The formation energy is calculated with PBEsol in VASP for one candidate at a time, until one of 10 crystals that contain indium gives -0.6888 eV/atom within 0.0300 eV/atom.

Values of mean nearest-neighbour distance already calculated for the candidates are collected in the following table.

| candidate | mean nearest-neighbour distance (Å) |
|---|---|
| ScAlIn2N4 (R3m) | 2.21 |
| InCuSn (I4mm) | 2.82 |
| In3Ag3Te5Se (Cm) | 2.85 |
| InFeCo2 (Heusler) | 2.55 |
| GaInBN3 (Cm) | 1.74 |
| ScAl2InO6 (Imm2) | 1.93 |
| LiIn3Ni6Sb3 (P-6m2) | 2.61 |
| GaInSe2 (P4/mmm) | 2.81 |
| InSbS2 (P-6m2) | 2.69 |
| In8Sb7As (R3) | 2.78 |

Among crystals that contain indium, a larger mean nearest-neighbour distance has mostly been found together with a higher formation energy in earlier calculations, and the search is guided accordingly. The first candidate is In3Ag3Te5Se, with a formation energy of -0.1903 eV/atom. The result is too high. LiIn3Ni6Sb3, whose mean nearest-neighbour distance is smaller at 2.61 Å, follows and gives -0.2090 eV/atom. This is too high, so a crystal with a smaller mean nearest-neighbour distance is taken next: InFeCo2, with 2.55 Å. It gives 0.0644 eV/atom. Contrary to the rule of thumb, InFeCo2 lies further from the target, which shows that the mean nearest-neighbour distance alone does not decide. The search goes on. Since the value is too high, ScAlIn2N4 is calculated next for its smaller mean nearest-neighbour distance of 2.21 Å. The result is -0.7089 eV/atom. This crystal is therefore the one that was sought, and the search ends.